## Strain along [0001] under uniaxial stress as a means to set the transverse strain of SiC (R3m)

The aim here is to find the strain along [0001] under uniaxial stress that gives SiC (R3m) a transverse strain of -0.074 %, within 0.020 %. All runs use r2SCAN, in the unnamed code. The calculations cover only the settings -2, -1, +1 and +2 %.

At +2 %, the first run gives -0.144 %. The next run uses -1 % and gives 0.085 %. This choice follows from the last result, which was too low, and from the fact that a crystal that is stretched in one direction usually shrinks across it.

By a linear estimate from the last two runs, the target lies at about +1.1 %. The next run is at +1 %, the closest setting. It gives -0.075 %. This is within the tolerance. The search ends here.